Target electron affinity within sheets that contain iodine: candidate search

Sought is the crystal among 9 sheets that contain iodine with an electron affinity of 3.643 eV, within 0.080 eV. The electron affinity is calculated one candidate at a time with HSE06@PBE in GPAW. All structures had been relaxed with r2SCAN+D3(BJ) before the values were calculated. For each candidate, the band gap from previous calculations is shown in the table below.

<table>
<tr><th>candidate</th><th>form</th><th>band gap (eV)</th></tr>
<tr><td>LaIO</td><td>single layer</td><td>5.385</td></tr>
<tr><td>Mg3ICl5</td><td>single layer</td><td>6.149</td></tr>
<tr><td>LaI3</td><td>2 layers</td><td>4.917</td></tr>
<tr><td>NbI2O</td><td>single layer</td><td>1.707</td></tr>
<tr><td>CdI2</td><td>2 layers</td><td>3.203</td></tr>
<tr><td>ZnI2</td><td>2 layers</td><td>3.567</td></tr>
<tr><td>HgI2</td><td>3 layers</td><td>2.307</td></tr>
<tr><td>SbI3</td><td>single layer</td><td>2.821</td></tr>
<tr><td>BiSbS2I2</td><td>2 layers</td><td>2.332</td></tr>
</table>

Earlier results for sheets that contain iodine show that those with a larger band gap mostly have a smaller electron affinity. This is used to guide the choice of candidates.

The first candidate is NbI2O, with an electron affinity of 3.803 eV.

Too high. A larger band gap is chosen next, that of HgI2 (2.307 eV), which yields 4.285 eV.

Contrary to the rule of thumb, HgI2 lies further from the target, which shows that the band gap alone does not decide. The search goes on. Since the value is too high, CdI2 is calculated next for its larger band gap of 3.203 eV. The result is 3.660 eV.

This matches 3.643 eV within the tolerance, so the search is concluded with this crystal.